The aim is to find, among 11 crystals of three elements, a crystal whose minimum direct gap is 1.933 eV to within 0.200 eV. Candidates are calculated one after another using PBE in Quantum ESPRESSO 7.5. Prior to these calculations, all structures were relaxed using PBEsol.

Each candidate is listed below together with its known mean atomic mass.

| candidate | structure | mean atomic mass (u) |
|---|---|---|
| TiSiO4 | Ima2 | 23 |
| HfTiO4 | Pmn2_1 | 48 |
| ZrHfS4 | P2_1/c | 66 |
| SrZnO2 | Pnma | 46 |
| Sc2GaN3 | I4/mmm | 34 |
| HfTi3O8 | I-42m | 38 |
| CaCdO2 | P-4m2 | 46 |
| CuRhO2 | R-3m | 50 |
| Na3Li2F5 | R-3m | 18 |
| Ca2HN | P-3m1 | 24 |
| MgSiO3 | C2/c | 20 |

For crystals of three elements, previous results indicate that the minimum direct gap is mostly smaller where the mean atomic mass is higher. The choice of candidates is guided accordingly.

Sc2GaN3 is calculated first. Its minimum direct gap is 0.486 eV.

The result is too low, so a crystal with a lower mean atomic mass is taken next: TiSiO4, with a mean atomic mass of 23 u. It gives 3.795 eV.

On a linear estimate from the last two results, a mean atomic mass of roughly 29 u is required. The nearest remaining candidate is Ca2HN, at 24 u, which yields 1.880 eV.

This candidate satisfies the target within the tolerance, which completes the search after three runs.